### A search through crystals that contain aluminium for a given elastic constant C11

The task is to pick out, among 8 crystals that contain aluminium, one with an elastic constant C11 of 101 GPa, within 10 GPa. Each candidate is calculated in turn with PBEsol in Quantum ESPRESSO 7.5.

Previous calculations supply the starting point here, namely the formation energy of each candidate:

```
candidate  structure  formation energy (eV/atom)
AlGa2As2P       P3m1                      -0.378
HgAl2Se4         I-4                      -0.662
NbAlO4         I-4m2                      -2.832
Ti3AlB         Pm-3m                      -0.404
GaAlSb2        P-4m2                      -0.119
Al4Bi3As       P-4m2                       0.014
AlSb        wurtzite                      -0.119
LiAl2Pt      Heusler                      -0.828
```

Among crystals that contain aluminium, the formation energy and the elastic constant C11 tend to move in opposite directions in earlier results, so a higher formation energy points to a lower elastic constant C11. This helps decide where to look. The search starts with AlGa2As2P, which gives 143 GPa. That is too high, so the next candidate should have a higher formation energy: Al4Bi3As, with 0.014 eV/atom. It gives 85 GPa. The result falls short, which calls for a crystal with a lower formation energy. The choice falls on GaAlSb2, at -0.119 eV/atom, and the calculation gives 99 GPa. The result sits close enough to the target to settle the matter, and the search ends with this crystal after three runs.